## The strain normal to the plane of Mo (bcc) as a function of biaxial strain in the (001) plane: search for the target value

The biaxial strain in the (001) plane at which the strain normal to the plane of Mo (bcc) reaches 0.5 % within 0.1 % is sought. It is determined by spline MEAM calculations with LAMMPS. Calculations can be carried out only at -1.6, -0.8, +0.8 and +1.6 %.

The first run, at +0.8 %, gives -0.5 %.

It is known that a crystal that is stretched in a plane usually gets thinner across it. With the current value too low, -0.8 % was therefore chosen next, and 0.6 % was obtained.

This result lies within the tolerance of the target value, so no further runs were made.